Here is how I looked for the strain along [010] under uniaxial stress that brings the volume per atom of ZnAs (Pbca) to 19.329 Å³, within 0.010 Å³. All runs used PET-MAD-S 1.6 in UPET. Keep in mind that the calculations can only be done at -2.4, -1.6, -0.8 and 0 %.

I started at −2.4 %, which gave 19.187 Å³. With the current value too low, and given that stretching a crystal usually gives it more volume, the sensible next step was −0.8 %. It produced 19.331 Å³.

This lands close enough to the target of 19.329 Å³, and the search ended after two runs. For exactly 19.329 Å³, interpolating between the runs suggests roughly −0.822 %.